## Crystals of space group I-4m2 that contain cadmium screened by minimum optical phonon frequency

Starting from 8 crystals of space group I-4m2 that contain cadmium, candidates were calculated one by one with SevenNet-0 in SevenNet 0.13.0 to find one with a minimum optical phonon frequency of 53 cm⁻¹, within 1 cm⁻¹.

Values of the volume per atom were available from earlier calculations for all candidates. They are collected in the table below.

| candidate | volume per atom (Å³) |
|---|---|
| Cd3Se2S | 28.680 |
| MgCdSi | 22.596 |
| Be4CdS5 | 16.381 |
| MgGaCd | 24.019 |
| Cd5S4O | 24.190 |
| Cd5TeSe2S2 | 29.553 |
| Zn4CdO5 | 13.245 |
| Zn4CdS5 | 21.348 |

In earlier results for crystals of space group I-4m2 that contain cadmium, those with a larger volume per atom mostly had a lower minimum optical phonon frequency, and this trend guided the search.

The search started from MgCdSi, which gave 66 cm⁻¹.

Being too high, this pointed to a crystal with a larger volume per atom. The choice was Cd3Se2S, with 28.680 Å³, and it gave 42 cm⁻¹.

The straight line through the two latest results met the target at a volume per atom of about 25.892 Å³, and Cd5S4O, at 24.190 Å³, was the nearest candidate left. It gave 37 cm⁻¹.

For Cd5S4O, the value moved the wrong way despite the rule of thumb, which showed that the volume per atom was not the only factor. The search was continued. Being too low, this pointed to a crystal with a smaller volume per atom. The choice was MgGaCd, with 24.019 Å³, and it gave 53 cm⁻¹.

The search ended here, since this crystal was the one being looked for.